# Selection of a crystal with a chosen mean nearest-neighbour distance from crystals of two elements

Candidates from a set of 12 crystals of two elements are calculated in turn, with PBE in Quantum ESPRESSO, until one has a mean nearest-neighbour distance within 0.02 Å of 2.77 Å. Known values of mean atomic mass for the candidates are listed below.

| candidate | mean atomic mass (u) |
|---|---|
| FeNi (I4_1/amd) | 57.27 |
| TlBi (zinc blende) | 206.68 |
| OsS2 (Pa-3) | 84.78 |
| WMo (CsCl type) | 139.90 |
| Pt2Sb (P4/nmm) | 170.64 |
| HgCl2 (I-42d) | 90.50 |
| Ni3Ag (Fm-3m) | 70.99 |
| TeO2 (P2_12_12_1) | 53.20 |
| ZrTe (Pnma) | 109.41 |
| Co3Cu (P-6m2) | 60.09 |
| Ni2Rh (CdI2 type) | 73.43 |
| VAu4 (I4/m) | 167.76 |

Among crystals of two elements, a higher mean atomic mass has mostly gone with a larger mean nearest-neighbour distance in earlier results. The choice of candidates follows this.

Ni3Ag is calculated first and gives a mean nearest-neighbour distance of 2.54 Å.

To raise the value, a candidate with a higher mean atomic mass is taken: HgCl2, at 90.50 u. The result is 2.55 Å.

Since the value is too low, the search moves to a higher mean atomic mass. WMo, with 139.90 u, gives 2.74 Å.

The result falls short of the target. The next candidate should have a higher mean atomic mass, and Pt2Sb, at 170.64 u, is chosen. It yields 2.76 Å.

This is the crystal sought. The search ends after four runs.